We search for the biaxial strain in the (0001) plane that brings the volume per atom of Al2AsP (R3m) to 21.60 Å³ within 0.07 Å³, using GFN1-xTB in tblite 0.8.0. Runs are available at -2.4, -1.2, 0, +1.2 and +2.4 % and at no other setting.

At 0 %, the first calculation yields 21.45 Å³. It is known that stretching a crystal usually gives it more volume. As the present result is too low, the search continues with +2.4 % and finds 22.19 Å³. With the target between the values at 0 % and +2.4 %, we try +1.2 %, between the two, and get 21.81 Å³. Between 0 % and +1.2 %, two adjacent settings, the result passes through 21.60 Å³. Neither setting comes within the tolerance, and the search ends here. 0 % lies closest with 21.45 Å³. A straight line through both results meets the target at about +0.5 %.